The strain along [100] under uniaxial stress at which BaMgTe2O7 (Ama2) reaches a target minimum direct gap

Using LDA in Quantum ESPRESSO 7.5, we look for the strain along [100] under uniaxial stress at which the minimum direct gap of BaMgTe2O7 (Ama2) comes to 2.02 eV, with a tolerance of 0.01 eV. The calculations use crystal structures that we relax beforehand with r2SCAN. We can only run the calculations at -3, -1.5, 0, +1.5 and +3 %.

We begin with a run at -3 %, which gives 2.14 eV. I start at one end of the range, and the result is too high. This leaves settings on one side only. With 0 %, the value becomes 2.11 eV.

The direction is right but the step is too small. At +1.5 %, further along, the result is 2.07 eV. The last two runs suggest, by a straight line, that the target lies at about +3.4 %. We therefore run at +3 %, the closest available choice, and get 2.02 eV. The result falls within the tolerance, so no further run is needed.